The question is at which share of Se replaced by S the lattice parameter a of Na6ZnSe4 (P6_3mc) reaches 9.00 Å, within 0.01 Å. Calculations with PET-OMat-S in UPET answer it. The available runs are limited to 0, 25, 50, 87.5 and 100 %.

The search starts at 50 %. This gives 9.16 Å. This is too high. One run does not show which way to go. So a second run is made at 0 %. It gives 9.39 Å.

By a linear estimate from the last two runs, the target lies at about 85 %. The next run is at 87.5 %, the closest setting. It gives 9.00 Å. This meets the target of 9.00 Å within the tolerance. The search is complete.